Lattice parameter a of TaNb5Sb6 (Cm) as a function of share of Sb replaced by Si

Goal: find the share of Sb replaced by Si at which the lattice parameter a of TaNb5Sb6 (Cm) reaches 12.746 Å, within 0.003 Å. Calculations with r2SCAN in VASP. Only 0, 5.56, 8.33 and 16.67 % are open for calculation.

The first calculation, at 0 %, returns 12.809 Å. Too high on the first run, which already used an extreme setting. The search can only continue on the opposite side. 8.33 % gives 12.774 Å. The last two runs put the target at about 15.0 % on a straight line. The closest setting, 16.67 %, gives 12.747 Å. That meets the target of 12.746 Å within tolerance. Search closed after three runs.